To find the biaxial strain in the (0001) plane that gives TiSi2C3 (P3m1) a minimum direct gap of 1.81 eV (within 0.01 eV), I ran VASP with HSE06 at several settings. Before these runs, the structures were relaxed with a different method, PBEsol. We can only run it at -2.25, -1.5, -0.75 and 0 %.

I started at -2.25 %. That gave 1.76 eV.

My first run was at an end of the range. The value came out too low. That leaves settings on one side only, so I moved to -0.75 %. It gives 1.86 eV.

A linear estimate from the last two runs puts the target near -1.50 %. I used -1.5 %, the closest setting available. The result was 1.81 eV.

This lies within the tolerance of the target. The search took three runs.